We look among 15 films that contain aluminium for one whose minimum direct gap equals 3.65 eV to within 0.08 eV. Each candidate in turn receives an r2SCAN calculation in the unnamed plane-wave code.

For each candidate, the mean nearest-neighbour distance is already known from previous calculations. The table collects these values.

\begin{tabular}{lrrr}
\hline
candidate & crystal structure & film & mean nearest-neighbour distance (Å) \\
\hline
GaAlAs2(110) & I-42d & 14.0 Å & 2.4396 \\
Al2Ga2In2Sb3As3(10-10) & – & 7 Å, Sb at the surface & 2.5306 \\
YSc3Al2In3N9(010) & – & 7 Å, Al at the surface & 2.1510 \\
ZnAlNO(100) & Pca2\_1 & 11.0 Å & 1.8282 \\
Al2SiGeO7(010) & Cm & 7.8 Å & 1.7133 \\
Al2In2S5O(100) & C2 & 9.1 Å & 2.1920 \\
Al5GaN6(10-10) & P31m & 9.4 Å & 1.8422 \\
AlGa4P5(11-20) & R3m & 3.9 Å & 2.2787 \\
AlGa2In2Sb5(11-20) & R3m & 4.5 Å & 2.6649 \\
AlGaTeO6(100) & P-42\_1m & 6.9 Å & 1.8629 \\
AlGa2N3(100) & Imm2 & 7.9 Å & 1.8635 \\
AlCuO2(10-10) & P6\_3/mmc & 4.9 Å & 1.8337 \\
AlBSb2(11-20) & R3m & 4.0 Å & 2.3055 \\
AlN(10-10) & wurtzite & 8.1 Å & 1.8167 \\
ZnAlInO4(11-20) & R3m & 4.9 Å & 1.8852 \\
\hline
\end{tabular}

The choice of the next candidate follows a trend seen in earlier results for films that contain aluminium: a larger mean nearest-neighbour distance mostly comes with a smaller minimum direct gap.

A first calculation, for ZnAlNO(100), returns 2.23 eV. We are below the target and move to Al2SiGeO7(010), whose mean nearest-neighbour distance of 1.7133 Å is smaller. This gives 3.70 eV. Here the result agrees with the target of 3.65 eV, which identifies this crystal as the one sought.